We look for the biaxial strain in its plane that gives ZrHfSe2S2 (single layer) an ionisation energy of 6.86 eV, within 0.01 eV. Each run is a PBE0@PBE calculation in GPAW 26.7.0. The crystal structures were relaxed beforehand with a different method, PBE. Runs were possible at a fixed set of settings only. These were -1.5, -0.75, 0, +0.75 and +1.5 %.

At 0 %, the calculation gives 6.72 eV.

That is too low. One run does not show which way to go, so we try +1.5 %. It gives 6.86 eV.

That is within the tolerance, and the search ends.